Among 16 crystals of three elements, we look for one whose minimum direct gap equals 2.884 eV to within 0.100 eV. The minimum direct gap is calculated with HSE03 in VASP 6.6.1, one candidate after another. The crystal structures used here had been relaxed beforehand with r2SCAN. The table below lists the mean atomic mass of every candidate, which is known in advance.

| candidate | mean atomic mass (u) |
|---|---|
| Al5As4P (Imm2) | 46.56 |
| TaRuBi (half-Heusler) | 163.67 |
| ZnSnSb2 (I-42d) | 106.90 |
| ScGaO3 (Pnma) | 32.54 |
| MnSnO3 (R-3) | 44.33 |
| ZnCdO2 (Pmn2_1) | 52.45 |
| ScAlN2 (P4/nmm) | 24.99 |
| CsScSe2 (R-3m) | 83.95 |
| Ga3AsN2 (Cmc2_1) | 52.02 |
| Al6As5P (P3m1) | 47.29 |
| ZnCdTe2 (R3m) | 108.25 |
| NaGaSe2 (R-3m) | 62.66 |
| ScAlO3 (Cm) | 23.99 |
| ScNbO4 (P-4m2) | 33.64 |
| TaRuP (half-Heusler) | 104.33 |
| NaSbO3 (P4/mbm) | 38.55 |

Within crystals of three elements, earlier results show that a smaller minimum direct gap is mostly found together with a higher mean atomic mass, and we let this guide the choice.

Beginning with Al6As5P, we find a minimum direct gap of 2.358 eV. As the last result is too low, we pick ScGaO3, whose mean atomic mass of 32.54 u is lower, and find 5.868 eV. If we draw a straight line through the last two results, the target falls at a mean atomic mass of roughly 45.08 u. The closest remaining candidate is MnSnO3, at 44.33 u, which yields 2.177 eV. A straight line through the last two results puts the target at a mean atomic mass of about 42.07 u. Of the crystals left, NaSbO3 comes nearest, with 38.55 u, and it gives 2.884 eV. The result lies close enough to the target of 2.884 eV, and this crystal is therefore the one sought.